# Tuning the mean nearest-neighbour distance of Al12CuAgIr2 (P3m1) through the pressure

To find the pressure at which Al12CuAgIr2 (P3m1) attains a mean nearest-neighbour distance of 2.4651 Å, within 0.0060 Å, we performed a series of r2SCAN calculations with VASP. Since runs are possible only at 0, 5, 10, 15 and 20 GPa, the answer is restricted to these values.

An initial calculation at 20 GPa yields 2.4212 Å. It is known that pressure usually brings the atoms closer together. As the current result was too low, this pointed to 15 GPa as the next setting, and the run there gave 2.4413 Å.

Drawing a straight line through the last two points suggests that the target is reached at roughly 9.1 GPa. At the nearest available setting, 10 GPa, the calculation yields 2.4639 Å. The result is thus within the tolerance, and the search concluded after three runs in total.

The following table reports each of these runs in turn, following the order in which they were performed.

```
pressure (GPa)  mean nearest-neighbour distance (Å)
20                                           2.4212
15                                           2.4413
10                                           2.4639
```